I looked for one of 12 crystals with the rock-salt structure with a volume per atom of 35.2 Å³ within 1.0 Å³, calculating the candidates one by one with r2SCAN+D4 in the unnamed plane-wave code.

The mean atomic mass of every candidate is already known and is listed below.

| candidate | mean atomic mass (u) |
|---|---|
| AlN | 20 |
| TiC | 30 |
| ZrC | 52 |
| RbBr | 83 |
| HfN | 96 |
| SnSe | 99 |
| KBr | 60 |
| PbSe | 143 |
| KF | 29 |
| PbS | 120 |
| LiF | 13 |
| PbTe | 167 |

I chose candidates with one trend in mind: in earlier results for crystals with the rock-salt structure, those with a higher mean atomic mass tend to have a larger volume per atom.

The search began with PbSe, giving 29.1 Å³. Too low, so I moved to a crystal with a higher mean atomic mass, namely PbTe (167 u), which gave 34.4 Å³. This crystal fits the target, so no further candidates needed checking.